### Search over share of Si replaced by Ge for a chosen mean nearest-neighbour distance of Mg2Si (antifluorite)

For Mg2Si (antifluorite) I look for the share of Si replaced by Ge that brings the mean nearest-neighbour distance to 2.762 Å, give or take 0.001 Å, using PBE in VASP 6.6.1. I can only run the calculations at 0, 25, 50, 75 and 100 %.

I start at 75 %, which gives 2.766 Å. Too high, and the direction is unknown after one run. Second run at 50 %: 2.762 Å. The result matches the target of 2.762 Å closely enough, so I end the search.